**The band gap of crystals that contain oxygen: locating a match**

Among 8 crystals that contain oxygen, which one has a band gap of 1.497 eV (within 0.100 eV)? We compute candidates singly with PBE in SIESTA 5.4.2. We start from the formation energy of the candidates, which earlier calculations provide and the following table shows.

```
candidate       structure  formation energy (eV/atom)
Sr2TiSnO6           Fm-3m                       -2.74
Ba2Zr3HfSn2O12         Cm                       -3.03
K2HfMoO6           P4/mmm                       -2.46
SiGePb2O8            Pmmm                       -1.16
Zn2SnO3              P3m1                       -1.33
La3ReO8              Cmcm                       -2.88
Ga2In2SiO8           C2/m                       -1.81
Ca2TiRuO6          P4/mmm                       -2.53
```

Among crystals that contain oxygen, a higher formation energy mostly goes with a smaller band gap, according to earlier results. This guides our choice of candidates.

A first calculation for Ba2Zr3HfSn2O12 yields 3.048 eV. The result exceeds the target. Next comes K2HfMoO6, whose formation energy is higher at -2.46 eV/atom, and it yields 0.000 eV. A straight line through the last two results places the target at a formation energy of about -2.74 eV/atom. Among the remaining candidates, Sr2TiSnO6 comes nearest, with -2.74 eV/atom, and gives 2.865 eV. A linear estimate from the last two results suggests a formation energy of roughly -2.61 eV/atom. The closest remaining candidate is Ca2TiRuO6 (-2.53 eV/atom), which yields 0.000 eV. We now compare the remaining candidates with the range that the search rule and the results define: a formation energy between -2.74 eV/atom and -2.53 eV/atom. None of them lies inside it, and the search closes here. The nearest value so far is 2.865 eV, for Sr2TiSnO6.